Which biaxial strain in the (001) plane yields the wanted density in FePt (P4/mmm)

Which biaxial strain in the (001) plane gives FePt (P4/mmm) a density of 15.881 g/cm³? A deviation of up to 0.010 g/cm³ is accepted. The density is calculated with PET-OMat-S in UPET. The available settings are -0.8, 0, +0.8 and +1.6 %. No others can be computed.

At 0 %, the result is 16.017 g/cm³.

The value so far is too high. Since stretching a crystal usually lowers its density, the next setting is +1.6 %. It gives 15.881 g/cm³. This is within the tolerance. The search ends.